I search for the biaxial strain in its plane that gives NbMoSe4 (single layer) a mean nearest-neighbour distance of 2.549 Å, within 0.001 Å. The runs use GFN1-xTB in tblite 0.8.0. The available runs cover 0, +0.75, +1.5 and +2.25 %, with nothing in between.

The first run, at 0 %, gives 2.537 Å. So far the value comes out too low. I choose +0.75 % next because stretching a crystal usually moves its atoms apart, and it gives 2.542 Å. A straight line through the last two results points to about +1.80 %. I run +1.5 %, the closest setting available, and it gives 2.549 Å. That result is close enough to 2.549 Å, and the search ends after three runs.